Calculations with PET-OMAD-S in UPET were used to establish the pressure at which Li4NbO4 (I4/m) attained a lattice parameter c of 3.106 Å, with a tolerance of 0.008 Å. The grid of settings comprised 0, 4, 8, 12 and 16 GPa only.

At 0 GPa, the initial calculation yielded 3.236 Å. The value obtained so far was too high. Since pressure usually shortens the lattice parameters, the next run used 8 GPa, which gave 3.146 Å. The straight line through the previous two runs crossed the target at about 11.6 GPa. At 12 GPa, the setting nearest to this, the value was 3.111 Å. This was within the tolerance, and the search ended.